Using VASP 6.6.1 with PBE, we calculate the ionisation energy of 13 films with (001) faces, one at a time, until one reaches 4.54 eV within 0.10 eV. Before the calculations, the structures were relaxed using PBEsol.

We start from the band gap of the candidates, as found in earlier calculations.

\begin{tabular}{lrrr}
\hline
candidate & crystal structure & film & band gap (eV) \\
\hline
SiGeN2O(001) & P2\_1 & 14.4 Å & 2.788 \\
Ba5P4(001) & Pnma & 8.4 Å & 0.803 \\
SiGe(001) & C2/m & 20.1 Å, H-capped & 0.752 \\
MoPbO4(001) & I4\_1/a & 12.0 Å & 2.525 \\
Ge2SnO6(001) & C2/c & 10.6 Å & 1.234 \\
Hg2P3Cl(001) & C2/c & 3.7 Å & 1.952 \\
Al4GeO8(001) & C2/m & 22.7 Å & 2.096 \\
SnTe(001) & rock salt & 15.7 Å & 0.248 \\
ZrSiO4(001) & I4\_1/a & 7.8 Å & 4.221 \\
Mg2ZnO3(001) & I4/mmm & 6.3 Å & 2.117 \\
CdSnO3(001) & C2/m & 21.1 Å & 0.902 \\
TaInSe2S2(001) & P2\_1/c & 12.7 Å & 0.269 \\
Si(001) & Cmcm & 19.0 Å, H-capped & 0.522 \\
\hline
\end{tabular}

We are guided by a trend from earlier results for films with (001) faces: a larger band gap mostly comes with a higher ionisation energy.

Our first calculation, for Si(001), yields 4.38 eV. Since the value falls short, we try SiGe(001), whose band gap is larger at 0.752 eV. It gives 4.59 eV. This crystal fits the search, and no further candidates need to be checked.